Using r2SCAN+D3(BJ)-ATM in the unnamed code, I searched for the pressure that brings the lattice parameter c of H2C3S2 (P2_1/c) to 16.942 Å, within 0.050 Å. The settings are limited to 0, 1.5, 3, 4.5 and 6 GPa, so any run has to use one of them.

The search began at 0 GPa, with a result of 18.047 Å.

At this point the result was too high. It is known that pressure usually shortens the lattice parameters, and that told me which side to search on. The next setting was 3 GPa, with a result of 17.326 Å.

A straight line through the last two runs reaches the target at about 4.6 GPa. The nearest setting available is 4.5 GPa, and it gave 17.128 Å.

A linear estimate from the last two runs points to about 5.9 GPa. I used 6 GPa, the closest available setting, and it gave 16.971 Å.

Since this lies within the tolerance, no further runs were needed. The search took four runs in total.

Here is the complete list of runs, in the sequence in which I made them:

```
pressure (GPa),c (Å)
0,18.047
3,17.326
4.5,17.128
6,16.971
```